## Adjustment of share of N replaced by As to reach the required lattice parameter a of GaAlN2 (P3m1)

The task is to determine the share of N replaced by As that brings the lattice parameter a of GaAlN2 (P3m1) to 3.48 Å within 0.02 Å. All runs use PET-OMAD-S in UPET. The accessible settings are limited to 0, 33.3, 50, 83.3 and 100 %.

A first calculation at 33.3 % returns 3.43 Å.

The result is below the target. A second run at 83.3 % is needed to see which way to go, and it gives 3.84 Å.

Between 33.3 % and 83.3 % the result crosses the target. The run at 50 % gives 3.55 Å.

The results for the adjacent settings 33.3 % and 50 % enclose 3.48 Å, yet each lies outside the tolerance. The closest result belongs to 33.3 % and amounts to 3.43 Å. Joining the two results by a straight line gives an estimate of about 40 % for the target.